# Crystal selection by formation energy among crystals that contain selenium

Objective: identify which of 16 crystals that contain selenium has a formation energy of -0.16 eV/atom, within 0.04 eV/atom. The formation energy is calculated for one candidate at a time with WC in SIESTA. Each candidate is listed with its mean atomic mass, which does not need to be calculated.

```
candidate           mean atomic mass (u)
Cd3Hg2SeS4 (R3m)                      95
Ge3Te2Se (I4/mmm)                     92
ZnHg3Se4 (P3m1)                      123
Mg3SnSe4 (Pm-3m)                      63
Li2CrSe2 (P-4m2)                      45
Zn6Te3Se2S (P31m)                     80
Si3Se2O4 (C2)                         34
Cd3HgSe4 (P-43m)                     107
Mg2Zn2Te3Se (Pmm2)                    80
ZnCdTeSe (R3m)                        96
ZnCd3TeSeS2 (Pm)                      84
SnPb3Se4 (Pmm2)                      132
Mg3CdSeS3 (R3m)                       45
Cu2HgSiSe4 (I-42m)                    84
HgPbTeSe (Pmm2)                      154
Ge2SnSe3 (Immm)                       83
```

For crystals that contain selenium, earlier results indicate that mean atomic mass and formation energy mostly rise together: a higher mean atomic mass goes with a higher formation energy. This relation is used to select candidates.

Candidate 1: Mg3CdSeS3. Calculated formation energy: -1.25 eV/atom.

Below target. Selecting a higher mean atomic mass: ZnHg3Se4, mean atomic mass 123 u, result -0.31 eV/atom.

Joining the last two results by a straight line gives a mean atomic mass of about 135 u for the target. The closest candidate left is SnPb3Se4, at 132 u, which yields -0.58 eV/atom.

For SnPb3Se4, the deviation from the target increased, against the expected tendency. This shows that mean atomic mass is not the only factor. The search proceeds. To raise the result, HgPbTeSe is chosen, whose mean atomic mass is higher (154 u). Its value is -0.18 eV/atom.

This crystal is the one sought, and the search ends.